We searched 10 crystals of space group I4/mmm that contain nitrogen for a crystal whose volume per atom equals 10.12 Å³ to within 0.50 Å³, calculating one candidate at a time with PBE in the unnamed plane-wave code. The mean atomic mass was already known for every candidate and is listed below.

\begin{tabular}{lr}
\hline
candidate & mean atomic mass (u) \\
\hline
Zr2Al3N5 & 33 \\
HfAl3N4 & 39 \\
In2BiN2 & 93 \\
Ca2Zr2N & 55 \\
Zr3AlN4 & 45 \\
Al2GaN3 & 28 \\
CaGe2N3 & 38 \\
GaIn3Sb2N2 & 86 \\
Hf2TaN4 & 85 \\
Y3AlN4 & 44 \\
\hline
\end{tabular}

Candidates were selected using the trend found earlier for crystals of space group I4/mmm that contain nitrogen: a higher mean atomic mass mostly came with a larger volume per atom. Starting with Al2GaN3, we obtained 8.88 Å³. The result was too low, so a crystal with a higher mean atomic mass was chosen next: Zr2Al3N5, with a mean atomic mass of 33 u. It gave 10.46 Å³. This crystal was therefore the one sought, and the search ended.